Calculations with PBEsol, run in VASP, are used here to find the strain along [010] under uniaxial stress that brings the density of NaTa3O8 (Pmmn) to 6.756 g/cm³ within 0.006 g/cm³. Runs are possible at -2.4, -1.2, 0, +1.2 and +2.4 %, and at no other settings.

The first run, at 0 %, gives 6.723 g/cm³.

It is well established that stretching a crystal usually lowers its density. Given that the current value is too low, −1.2 % is the natural next choice, and it yields 6.752 g/cm³.

That meets the target within the tolerance, so no further runs are needed.